## A screen of crystals that contain magnesium for a target transverse speed of sound

The question here is which of 10 crystals that contain magnesium has a transverse speed of sound of 1.3 km/s to within 0.1 km/s. We calculate the transverse speed of sound candidate by candidate with PET-OMAD-S, using UPET 0.3.1.

We start from the volume per atom values of the candidates, which earlier calculations have already provided.

| candidate | structure | volume per atom (Å³) |
|---|---|---|
| Mg2Be4PN3 | Cm | 9.5 |
| MgSiS3 | R-3 | 17.6 |
| MgMoN2 | P3m1 | 9.8 |
| Mg4Te2SeS | I4/mmm | 22.4 |
| MgCdHgS3 | P3m1 | 24.2 |
| YMg2PC | P4mm | 17.8 |
| Mg4TeSe3 | P-43m | 27.8 |
| MgHg2S3 | I-4m2 | 24.3 |
| Li4MgZn3As4 | P-43m | 17.6 |
| Mg2PbSe2S | Cmc2_1 | 28.0 |

Earlier results for crystals that contain magnesium show that those with a larger volume per atom mostly have a lower transverse speed of sound, and we use this to guide the choice among them.

1. For MgCdHgS3, the first candidate, we obtain 1.8 km/s.
2. Being above the target, this calls for a candidate with a larger volume per atom. Mg2PbSe2S, at 28.0 Å³, gives 1.2 km/s.

This is within the tolerance of the target value, so this crystal is the one we were looking for, found after two runs.